Cr (bcc): finding the share of Cr replaced by Mo that gives the wanted linear thermal expansion coefficient at 300 K

The question here is which share of Cr replaced by Mo gives Cr (bcc) a linear thermal expansion coefficient at 300 K of 5.49 ×10⁻⁶/K, within 0.04 ×10⁻⁶/K. I calculated it with PET-OMAD-S in UPET. I have 0, 25, 50, 75 and 100 % to choose from when setting up runs, and nothing in between.

I started at 50 %, which gives 6.07 ×10⁻⁶/K. Since the result is too high and I could not yet tell which way to move, I tried 100 %: 5.49 ×10⁻⁶/K. With 5.49 ×10⁻⁶/K at 100 %, the target of 5.49 ×10⁻⁶/K is met. I needed two runs.